**A target band gap among crystals of 5 elements**

We have 9 crystals of 5 elements and want the one whose band gap is 2.23 eV, within 0.09 eV. Each candidate gets its own r2SCAN calculation in VASP, one after another. Here is the formation energy for each candidate, taken from earlier calculations:

```
candidate,structure,formation energy (eV/atom)
Ba2GeTeSe2S,Pm,-1.53
Al3In3Sb2AsP3,Aem2,-0.40
Al3B3Sb2PN3,P31m,-0.48
Sr2Ti2P2OF2,I4/mmm,-2.66
MgCu2GeSe2S2,C2,-0.66
Ba2Zr4SnPbO12,Amm2,-3.18
KNaTaNbO6,F-43m,-2.86
ZrTa2Nb2MoN6,P-6,-1.32
SiGeSnPb2C3,Pmm2,0.84
```

Among earlier results for crystals of 5 elements, those with a higher formation energy mostly have a smaller band gap, so that is what guides the choice here.

The first candidate is MgCu2GeSe2S2, with a band gap of 0.80 eV.

We're below the target, so we pick Sr2Ti2P2OF2, whose formation energy of -2.66 eV/atom is lower. That gives 0.00 eV.

The result for Sr2Ti2P2OF2 moved away from the target, against the rule of thumb, so the formation energy isn't the whole story. Still, the search goes on. We're below the target, so we pick Ba2Zr4SnPbO12, whose formation energy of -3.18 eV/atom is lower. That gives 3.23 eV.

Following a straight line through the last two results lands at a formation energy near -3.02 eV/atom. KNaTaNbO6, at -2.86 eV/atom, is the nearest remaining match, and it gives 2.29 eV.

This is the one we wanted, and the search ends after four runs.